**Al5GaP6 (Cm): biaxial strain in the (100) plane required for a specified volume per atom**

Calculations with GFN1-xTB in tblite are used to find the biaxial strain in the (100) plane at which Al5GaP6 (Cm) has a volume per atom of 21.692 Å³, within 0.040 Å³. Runs are available only at the following settings: 0, +1, +2 and +3 %.

The first run, at 0 %, gives 21.604 Å³. +2 % is chosen next because the value is too low and stretching a crystal usually gives it more volume. The calculation returns 22.017 Å³. The target lies between the results at 0 % and +2 %, so the next run is at +1 %, between them. It gives 21.820 Å³. Between 0 % and +1 % the result passes the target of 21.692 Å³, but both values stay outside the tolerance and no further setting is available. The best result is 21.604 Å³, at 0 %. A straight line through the two results reaches the target at about +0.4 %.